**Finding the strain along [100] under uniaxial stress that gives TiTaCo6 (P4/mmm) a chosen mean nearest-neighbour distance**

The task is to find the strain along [100] under uniaxial stress at which TiTaCo6 (P4/mmm) has a mean nearest-neighbour distance of 2.468 Å, give or take 0.001 Å. We use LDA in VASP and try one setting after another. Only 0, +1.2, +2.4 and +3.6 % are available as settings for the runs, and any answer must be chosen from among them.

We begin with a first run at +2.4 %, which gives 2.458 Å. That lies below the target, and one run alone cannot tell us the direction. A second run at 0 % gives 2.474 Å.

A straight line through the last two runs reaches the target at about +0.9 %. The nearest setting available is +1.2 %, and it gives 2.468 Å. The result lies within the tolerance, which means the search is finished. Reaching 2.468 Å took three runs.